Calculations with PBEsol in VASP 6.6.1 were used to find at which pressure the Grüneisen parameter of ZrH2 (I4/mmm) came to 1.099, within 0.006. Only the settings 0, 5, 10 and 15 GPa were open to calculation.

The search began at 5 GPa, where the calculation gave 1.167. The value lay above the target. Since a single run gave no direction, a second was made at 15 GPa, giving 1.099. This lay within the tolerance, and no further settings were tried.